The question for Zr2HfO6 (I4/mmm) is which pressure puts its lattice parameter c at 15.2568 Å, allowing 0.0060 Å either way. We find out with PBE calculations in Quantum ESPRESSO 7.5. Only the settings 0, 1.5, 3 and 6 GPa were available for the calculations.

Our first run is at 0 GPa, and it comes out at 15.3224 Å.

The value so far is too high. Since pressure usually shortens the lattice parameters, the next setting should lie on the side that corrects this, so we try 1.5 GPa, which gives 15.2910 Å.

A straight line through the last two runs reaches the target at about 3.1 GPa. The nearest available setting is 3 GPa, which gives 15.2604 Å.

That is close enough to the target of 15.2568 Å, and the search stops after three runs.